### Finding the biaxial strain in the (11-20) plane that gives Zn2SeS (P3m1) a target minimum direct gap

The goal is the biaxial strain in the (11-20) plane that brings the minimum direct gap of Zn2SeS (P3m1) to 2.05 eV, within 0.02 eV. We calculate with HSE06@PBE in GPAW. A prior relaxation with r2SCAN provides the crystal structures for these calculations. A run is possible at 0, +1, +2 and +3 %, and at no setting in between or beyond.

We start at +2 % and obtain 2.21 eV.

Too high, but one run leaves the direction unknown. We therefore run at +3 %, which yields 2.06 eV. This value falls within the tolerance of the target, so the search ends here after two runs.